Question: at which strain along [100] under uniaxial stress does the mean nearest-neighbour distance of Be2Ge2Pb (P4/nmm) reach 2.5231 Å, within 0.0008 Å? Calculations with PBEsol in VASP 6.6.1 answer it. Only the settings 0, +1.5, +3 and +4.5 % are available for runs.

A first run at 0 % yields 2.5362 Å.

With the first run at the edge of the range already too high, the remaining candidates all lie on one side. The next is +1.5 %, with 2.5297 Å.

A straight line through the last two runs reaches the target at about +3.0 %. The nearest available setting is +3 %, which gives 2.5229 Å.

The target 2.5231 Å is met within the tolerance, and the search ends.